Search for the biaxial strain in the (10-10) plane that gives CrMoN2 (P-3m1) the wanted volume per atom

For CrMoN2 (P-3m1), the biaxial strain in the (10-10) plane was sought at which the calculated volume per atom equals 9.297 Å³ within 0.010 Å³. All runs used SevenNet-l3i5 in SevenNet 0.13.0. At -3, -2, -1 and 0 %, and at no other setting, runs could be performed.

A value of 9.474 Å³ is obtained in the first run, at 0 %. Given that stretching a crystal usually gives it more volume, and that the value so far is too high, the next setting is -1 %. It gives 9.383 Å³. A straight line through the last two runs reaches the target at about -1.9 %. The nearest available setting is -2 %, which gives 9.301 Å³. That is close enough to 9.297 Å³, and the search concludes after three runs.